The aim is to find which of 9 crystals that contain tellurium has a Young's modulus of 32 GPa, within 3 GPa. The Young's modulus is calculated with PBE+D3(BJ) in VASP, one candidate at a time. Previous calculations supply the volume per atom of all candidates, as shown in the table below.

| candidate | structure | volume per atom (Å³) |
|---|---|---|
| Bi2Te2O | P4/nmm | 27.8 |
| Mo2TeSe3 | P-3m1 | 20.8 |
| MgTe | zinc blende | 32.9 |
| TiTe2 | CdI2 type | 25.1 |
| Mo2TeSeS2 | R3m | 19.4 |
| BiTe | P-3m1 | 33.7 |
| WMoTe4 | Cm | 24.4 |
| MoTeS | R3m | 20.1 |
| HfTeS | R3m | 25.7 |

The search is guided by a trend seen in earlier results for crystals that contain tellurium, where a larger volume per atom mostly comes with a lower Young's modulus.

1. For MoTeS, the first candidate, the result is 99 GPa.
2. As the result exceeds the target, we turn to a crystal with a larger volume per atom, namely MgTe (32.9 Å³), which yields 32 GPa.

This crystal is therefore the one that was looked for, and the search ends here.